## Which biaxial strain in the (001) plane gives YCd4PO4 (P4/mmm) the volume per atom we want

What biaxial strain in the (001) plane puts the volume per atom of YCd4PO4 (P4/mmm) at 17.092 Å³? Within 0.030 Å³ is good enough. We try settings one by one with PBE in the unnamed code. We can't pick any setting we like. We can run at 0, +0.8, +1.6 and +2.4 %, and only there.

The first run is at 0 %, and it gives 16.928 Å³. The last value was too low. We know stretching a crystal usually gives it more volume. That tells us the side to search. +1.6 % is next, and it gives 17.292 Å³. A linear estimate from the last two runs says about +0.72 %. Closest available is +0.8 %. It gives 17.107 Å³. That is close enough to 17.092 Å³. The search is done after three runs.